Our target is an ionisation energy of 4.732 eV for GaInSb2 (P3m1), within 0.020 eV. We vary the thickness of a film with (11-20) faces and calculate each setting with LDA in SIESTA. The answer has to come from a fixed set of settings, because runs are possible only at 4.4, 6.7, 8.9 and 11.1 Å.

We begin at 8.9 Å, which gives 4.852 eV. That is too high, and one run does not show which way to go, so we try 6.7 Å. It gives 4.990 eV.

This step takes us further from the target, so we try 11.1 Å on the opposite side. It gives 4.733 eV. The result matches 4.732 eV within the tolerance, which ends the search.